This search addresses the pressure at which TiAl3 (I4/mmm) attains a lattice parameter c of 8.48 Å (tolerance 0.01 Å), using VASP at the PBEsol level. No settings other than 0, 1.5, 3, 4.5 and 6 GPa were available for the calculations.

A value of 8.56 Å results from the initial calculation at 0 GPa. The value obtained so far was too high. Since pressure usually shortens the lattice parameters, the search was moved to 1.5 GPa, where 8.52 Å was obtained. A straight line through the last two runs reaches the target at about 3.0 GPa. The nearest available setting, 3 GPa, gives 8.48 Å. The tolerance is therefore satisfied, and the search was completed after three runs.